Which biaxial strain in the (110) plane yields the wanted static permittivity in CsI (CsCl type)

The goal is the biaxial strain in the (110) plane at which CsI (CsCl type) has a static permittivity of 8.39, to within 0.05. Each run uses PBE in VASP. The available settings are -3.6, -2.4, -1.2 and 0 %. No others can be computed.

Start at 0 %. This gives 9.28. The value from the first run is too high. That run used an extreme setting, so every remaining setting lies on one side. We try -2.4 % next and get 8.41. Close enough to the target of 8.39. The search ends after two runs.